Calculations with r2SCAN+D3(BJ), performed in the unnamed plane-wave code, are used to determine the biaxial strain in the (0001) plane at which SiSe2 (CdI2 type) attains an effective hole mass of 0.397 mₑ, within 0.008 mₑ. Runs are restricted to the settings 0, +0.75, +1.5 and +2.25 %.

Starting at 0 %, the calculation gives 0.369 mₑ. The value from the first run was too low, and that run already used an extreme setting. So the search can only go one way. +0.75 % comes next and gives 0.382 mₑ. A linear estimate from the last two runs places the target near +1.62 %. The closest available setting is +1.5 %, which gives 0.423 mₑ. Between the adjacent settings +0.75 % and +1.5 % the calculated value passes the target of 0.397 mₑ, but neither result is within the tolerance. Interpolating linearly gives an estimated setting of about +1.02 %. The closest result obtained is that for +0.75 %, 0.382 mₑ.

The table below lists each run in the sequence in which it was performed.

| strain (%) | hole mass (mₑ) |
|---|---|
| 0 | 0.369 |
| 0.75 | 0.382 |
| 1.5 | 0.423 |